### Strain along [100] under uniaxial stress as a control on the transverse strain of GeO2 (rutile)

The study seeks the strain along [100] under uniaxial stress at which GeO2 (rutile) has a transverse strain of 0.4 %, within 0.1 %. We run PBEsol+D3(BJ) in GPAW to find it. Runs are available at -2, -1, +1 and +2 % and at no other setting.

A first calculation at -2 % gives 0.7 %. With the value too high, the study turns to the side that the physics favours, because a crystal that is stretched in one direction usually shrinks across it. It runs +1 % and obtains -0.4 %.

The last two runs define a straight line that hits the target at about -1.2 %. We calculate at the nearest available setting, -1 %, which gives 0.4 %. The run at -1 % gives 0.4 %, which meets the target of 0.4 %. The search takes three runs.